Screening crystals that contain tellurium by minimum direct gap

Using PBEsol in VASP, we calculate the minimum direct gap of 13 crystals that contain tellurium one after the other until one of them comes within 0.06 eV of 2.05 eV.

The table below gives the formation energy for each candidate, taken from earlier calculations.

| candidate | structure | formation energy (eV/atom) |
|---|---|---|
| Zn2HgTe3 | I-4m2 | -0.303 |
| Mg2ZnCdTe4 | Cm | -0.590 |
| Li2TeO4 | Cmcm | -1.469 |
| MgZn3Te2Se2 | P3m1 | -0.587 |
| ScSbTe2Se | Cm | -0.717 |
| Cs2TeI3Br3 | R3m | -1.136 |
| ZnPb4TeSe4 | P3m1 | -0.486 |
| Zn10TeSe8S | Cm | -0.640 |
| Cd6Te2SeS3 | Pmm2 | -0.502 |
| Ge2SnTe2Se | P1 | -0.188 |
| ScAgTeS | I2_12_12_1 | -0.832 |
| MgCdHgTe3 | Imm2 | -0.438 |
| ZnAl2Te2Se2 | C2 | -0.581 |

In crystals that contain tellurium, as earlier results show, the minimum direct gap mostly decreases as the formation energy becomes higher. This served as our guide in the search.

Our first candidate, Ge2SnTe2Se, gives a minimum direct gap of 0.33 eV. The last result falls short, so we go to Cs2TeI3Br3, where the formation energy is lower (-1.136 eV/atom). The calculation gives 1.78 eV. To bring the value up, we take Li2TeO4, which has a lower formation energy (-1.469 eV/atom). This gives 2.03 eV. This crystal therefore meets the requirement, which completes the search after three runs.